The question is which of 12 crystals of four elements has a minimum direct gap of 0.48 eV, within 0.07 eV. The minimum direct gap was calculated for one candidate at a time, with PBE in FLEUR. These values refer to structures relaxed beforehand with PBE+D3(BJ).

Below, the candidates are listed with their mean atomic mass, known in advance.

| candidate | structure | mean atomic mass (u) |
|---|---|---|
| Sb2TeSeS | R3m | 96.4 |
| BiSbTe2S | R3m | 123.6 |
| LuCuCl2F2 | P4mm | 57.9 |
| ZrHf2TiS8 | P2/m | 62.7 |
| TiSnSeS3 | P3m1 | 57.0 |
| ZrSnSe3S | P3m1 | 79.8 |
| W2Mo2Se5S3 | P3m1 | 87.6 |
| Ca2H2BrCl | P4mm | 32.9 |
| BiAsTeSe2 | R3m | 113.9 |
| AgAuICl | Pmm2 | 116.8 |
| GeSnSe2S2 | P2/m | 68.9 |
| YCuCl2F2 | P4mm | 43.6 |

Among crystals of four elements, a higher mean atomic mass has generally gone together with a smaller minimum direct gap in earlier results. The selection here is guided accordingly. The first candidate is YCuCl2F2, with a calculated minimum direct gap of 1.83 eV. The value is too high. Moving to a higher mean atomic mass, the next candidate was ZrSnSe3S, with 79.8 u, and it gave 0.88 eV. Draw a straight line through the last two points. It reaches the target at a mean atomic mass of roughly 95.0 u. Sb2TeSeS, at 96.4 u, is the closest match left. It gives 0.59 eV. Since the result is above the target, I chose a crystal with a higher mean atomic mass, namely BiAsTeSe2 (113.9 u), which gave 0.42 eV. That matches the target of 0.48 eV, so this crystal is the one looked for.